Identifying a crystal with a specified volume per atom among crystals that contain tin

The aim was to find which of 10 crystals that contain tin has a volume per atom of 23.8 Å³, within 0.6 Å³. Candidates were calculated one after another using PBEsol in SIESTA. The following table lists the mean atomic mass, which is known for every candidate.

| candidate | mean atomic mass (u) |
|---|---|
| Ge2SnN4 (P2_1/m) | 45.71 |
| GeSnTe2 (Cm) | 111.63 |
| CsSnIBr2 (P4/mmm) | 107.67 |
| HgSnTeSe (Pmm2) | 131.47 |
| Ge3Sn (P-3m1) | 84.15 |
| SnO2 (fluorite) | 50.24 |
| SnPbSeS (C2) | 109.24 |
| La3Ag3AuSn4 (Cm) | 128.38 |
| ZnPt6Sn (P4/mmm) | 169.32 |
| Li4NiHg2Sn (R3m) | 75.79 |

Earlier results for crystals that contain tin show that those with a higher mean atomic mass mostly have a larger volume per atom. This trend guides the choice of candidates.

For the first candidate, SnO2, the volume per atom came out as 11.3 Å³.

With the result below the target, we turned to CsSnIBr2, whose mean atomic mass of 107.67 u is higher. It yielded 40.4 Å³.

The last two results define a straight line that reaches the target at a mean atomic mass of about 74.91 u. The nearest remaining candidate, Li4NiHg2Sn with 75.79 u, gave 15.8 Å³.

A straight line through the last two results puts the target at a mean atomic mass of about 86.16 u. Of the remaining candidates, Ge3Sn comes nearest, at 84.15 u, and it gave 26.3 Å³.

The search ended without a match. Given the results so far and the rule that guided the search, the wanted crystal should have a mean atomic mass between 75.79 u and 84.15 u. None of the untried candidates falls within this interval. The closest result was that of Ge3Sn, at 26.3 Å³.